Search over strain along [111] under uniaxial stress for a target volume per atom of ScAl2 (cubic Laves)

The target is a volume per atom of 17.89 Å³ for ScAl2 (cubic Laves), with a tolerance of 0.02 Å³. The setting varied is strain along [111] under uniaxial stress, and each point is calculated with PBEsol in the unnamed code. No settings other than -1.5, -0.75, 0, +0.75 and +1.5 % can be run.

Starting from 0 % gives 17.77 Å³. The current value is too low. It is known that stretching a crystal usually gives it more volume. Accordingly, +0.75 % comes next and yields 17.84 Å³. A straight line through the two latest results crosses the target at roughly +1.29 %. With +1.5 % as the nearest available setting, the run gives 17.92 Å³. No available setting reaches the target of 17.89 Å³ within the tolerance. The target lies between the results at the neighbouring settings +0.75 % and +1.5 %, but neither is close enough. The closest is +1.5 %, with 17.92 Å³. A straight line between the two results reaches 17.89 Å³ at about +1.22 %.